### C (single layer): setting the mean nearest-neighbour distance through the choice of biaxial strain in its plane

Which biaxial strain in its plane brings the mean nearest-neighbour distance of C (single layer) to 1.419 Å, within 0.003 Å? Calculations with LCBOP in LAMMPS can answer this. Please keep in mind that only 0, +1.2, +2.4 and +4.8 % can be computed. Intermediate settings are not accessible.

At +1.2 %, the calculation gives 1.437 Å.

Because stretching a crystal usually moves its atoms apart, and the current value is too high, the appropriate next step is 0 %. The run there gives 1.420 Å. With the result inside the tolerance, the search stops at this point.